What pressure puts the refractive index of SiS2 (P3_221) at 2.404? Within 0.007 is good enough. We try settings one by one with r2SCAN in the unnamed plane-wave code. We can't pick any setting we like. We can run at 0, 1.5, 3 and 4.5 GPa, and only there.

We start at 0 GPa. That gives 2.321. Too low at the extreme setting. So we can drop that end and look only the other way. 3 GPa is next. The result is 2.391. That step went the right way, but not far enough. So we go further, to 4.5 GPa. We get 2.424. 3 GPa and 4.5 GPa are neighbours. The target of 2.404 lies between their results. Neither result is within the tolerance, though. The closest is 3 GPa, with 2.391. A straight line between the two reaches 2.404 at about 3.6 GPa.